# Reaching a set mean nearest-neighbour distance in SrTiO3 (cubic perovskite) by changing the biaxial strain in the (001) plane

The question is at which biaxial strain in the (001) plane the mean nearest-neighbour distance of SrTiO3 (cubic perovskite) reaches 2.115 Å, within 0.001 Å. We answer it with PET-MAD-S 1.6 calculations in UPET. Only -0.75, 0, +0.75 and +1.5 % are possible settings for a run here.

The first run, at +0.75 %, gives 2.118 Å.

The value so far is too high. Since stretching a crystal usually moves its atoms apart, the next setting to try is 0 %, and it gives 2.115 Å. That is within the tolerance, so the search stops here.